We sought the biaxial strain in the (0001) plane at which the maximum zone-centre phonon frequency without LO shift of MoSeS (P6_3mc) reaches 424 cm⁻¹, within 1 cm⁻¹, using rev-vdW-DF2 calculations in CP2K. Runs can be carried out only at 0, +0.8, +1.6 and +2.4 %, with no intermediate settings.

A first calculation at 0 % gives a value of 428 cm⁻¹. With the first run placed at one end of the range of settings and its result too high, all remaining candidates lie on a single side. Among them, +0.8 % comes next, and it gives 424 cm⁻¹. Since this is within the tolerance, the search is complete after two runs.